## Finding the biaxial strain in the (001) plane that sets the density of In4CuAuSn4 (C2)

The density of In4CuAuSn4 (C2) should come to 7.856 g/cm³, give or take 0.009 g/cm³. We vary the biaxial strain in the (001) plane and compute the density with PET-OMat-S in UPET 0.3.1. Calculations exist for -0.75, 0, +0.75 and +1.5 % and for no other settings.

The first run, at 0 %, gives 7.911 g/cm³. The value so far is too high. Since stretching a crystal usually lowers its density, the next setting is +1.5 %. It gives 7.790 g/cm³. The linear estimate is about +0.68 %. We use +0.75 %, the nearest setting, and obtain 7.851 g/cm³. The result meets the tolerance. We stop here.